## Finding the biaxial strain in the (110) plane that gives WSnO4 (P4/mmm) the wanted mean nearest-neighbour distance

At which biaxial strain in the (110) plane does the mean nearest-neighbour distance of WSnO4 (P4/mmm) reach 2.1124 Å, within 0.0020 Å? We answer this with PET-OMAD-S calculations in UPET. The workflow accepts only -2.4, -1.2, 0, +1.2 and +2.4 % as settings, so the answer has to come from this list.

We begin with 0 %, which gives 2.1320 Å. So far the result is too high. We know that stretching a crystal usually moves its atoms apart, so the next run uses −1.2 % and gives 2.1222 Å. From the last two runs, a linear estimate gives about −2.4 %. The nearest setting we can use is −2.4 %, and it gives 2.1130 Å. This meets the target of 2.1124 Å within the tolerance, which ends the search after three runs.